The elastic constant C11 is to be calculated with MACE-MPA-0 in MACE 0.3.16, one crystal at a time, until one of 10 crystals that contain magnesium is found with a value of 117.08 GPa, within 9.00 GPa.

Earlier calculations give the mean nearest-neighbour distance for every candidate, as the following table shows.

| candidate | mean nearest-neighbour distance (Å) |
|---|---|
| Mg2Pb3As3 (P4mm) | 2.9898 |
| NaMg14Ta (P-6m2) | 3.0895 |
| MgInAu2Sn (P-6m2) | 2.8135 |
| Mg3Sn (P6_3/mmc) | 3.1565 |
| RbMg2AsSe (I-4m2) | 2.6860 |
| MgCd4O5 (R3m) | 2.1521 |
| MgGeO3 (R32) | 1.9535 |
| Mg6CdO7 (R-3m) | 2.1448 |
| Mg3Mn2Ni (P4/mmm) | 2.7552 |
| MgPbSeC (R3m) | 2.3622 |

For crystals that contain magnesium, earlier results suggest that the mean nearest-neighbour distance and the elastic constant C11 mostly move in opposite directions. Candidates with a larger mean nearest-neighbour distance are therefore expected to have a lower elastic constant C11.

We start with Mg2Pb3As3. Its elastic constant C11 comes out as 57.35 GPa. Since the value is too low, the next crystal should have a smaller mean nearest-neighbour distance. The choice is RbMg2AsSe, at 2.6860 Å, and it yields 48.68 GPa. The rule of thumb fails for RbMg2AsSe, whose result moved away from the target. The mean nearest-neighbour distance is not all that counts, and further candidates are tried. Since the value is too low, the next crystal should have a smaller mean nearest-neighbour distance. The choice is MgPbSeC, at 2.3622 Å, and it yields 56.86 GPa. Because the last result falls short of the target, Mg6CdO7 is taken next for its smaller mean nearest-neighbour distance of 2.1448 Å. Its result is 284.11 GPa. The value is too high, so the search turns to a larger mean nearest-neighbour distance: MgCd4O5, at 2.1521 Å, gives 120.44 GPa. That is within the tolerance, so this is the crystal the search was meant to find.